We ask at which share of Ge replaced by Sn the mean nearest-neighbour distance of GeC (single layer) reaches 1.891 Å, within 0.005 Å, and answer this with calculations using PBE in CP2K. Runs are available at 0, 25, 50, 75 and 100 % and at no other settings.

Starting at 25 %, we find 1.901 Å. This is too high, and a single run does not show which way to go, so a second run follows at 0 %. It gives 1.875 Å. No available setting meets the target. The target of 1.891 Å lies between the results for 0 % and 25 %, which are neighbours, and 25 % comes closest with 1.901 Å. Linear interpolation between them places the target near 15 %.